Which share of Bi replaced by Sc gives Bi2SeO2 (I4/mmm) the right lattice parameter b

At which share of Bi replaced by Sc does Bi2SeO2 (I4/mmm) reach a lattice parameter b of 5.3428 Å, within 0.0200 Å? We answer that by running PBEsol calculations in the unnamed code. Keep in mind that the choices are 0, 25, 50, 75 and 100 %. We can't do a run at any other setting.

We start at 25 % and get 5.3894 Å. We're over the target. To see which way things go, we try 0 %, and that gives 5.4807 Å.

Wrong direction, so we go the other way, to 50 %, and get 5.3372 Å. That's within the tolerance of the target, so we can stop here. Between the runs, exactly 5.3428 Å would fall at approximately 47.3 %, by interpolation.